One by one, 10 films that contain antimony are calculated with PBEsol in VASP 6.6.1, with the goal of finding an electron affinity of 4.46 eV within 0.04 eV.

The mean nearest-neighbour distance of every candidate is already known from earlier calculations and is collected below.

| candidate | crystal structure | film | mean nearest-neighbour distance (Å) |
|---|---|---|---|
| Co2SbAsSe2(001) | P2_1 | 17.4 Å | 2.3496 |
| In2SbAs(11-20) | P3m1 | 6.7 Å | 2.6748 |
| Al3Sb2As(11-20) | P3m1 | 10.6 Å | 2.5514 |
| InSb(10-10) | wurtzite | 4.0 Å | 2.8036 |
| In3SbP2(11-20) | P3m1 | 6.5 Å | 2.5831 |
| SrCd2SbAs(11-20) | – | 9 Å, As at the surface | 2.8180 |
| Na2Mg2SbAs(110) | Pmma | 6.7 Å | 2.7757 |
| Ga2In2SbAsP2(11-20) | – | 8 Å, Sb at the surface | 2.4427 |
| MnSbS2Br(010) | C2/m | 7.6 Å | 2.4654 |
| In3Sb2P(010) | Imm2 | 13.4 Å | 2.6416 |

Earlier results give a useful pointer here: among films that contain antimony, those with a larger mean nearest-neighbour distance tend, in most cases, to have a smaller electron affinity. We begin with InSb(10-10), for which the calculation gives 3.73 eV. Being below the target, this result leads us to Al3Sb2As(11-20), which has a smaller mean nearest-neighbour distance of 2.5514 Å. The calculation returns 4.49 eV. The search thus ends with this crystal, which matches the target of 4.46 eV within the tolerance. In total it took two runs.